**Determination of the biaxial strain in the (010) plane at which ZrTi3O8 (P2/m) attains a specified volume per atom**

The aim is a volume per atom of 10.510 Å³ (tolerance 0.020 Å³) for ZrTi3O8 (P2/m), to be reached by adjusting the biaxial strain in the (010) plane. All runs are carried out with the unnamed code at the PBEsol level. Calculations are available only at the settings -3, -2, -1 and 0 %.

A first calculation is made at 0 %, with the result 10.907 Å³. So far the value is too high. It is known that stretching a crystal usually gives it more volume, and the search is therefore moved to −2 %, where 10.632 Å³ results. A straight line through the last two runs reaches the target at about −2.9 %. The nearest available setting, −3 %, gives 10.502 Å³. The result agrees with the target, 10.510 Å³, to within the tolerance. The search is therefore stopped.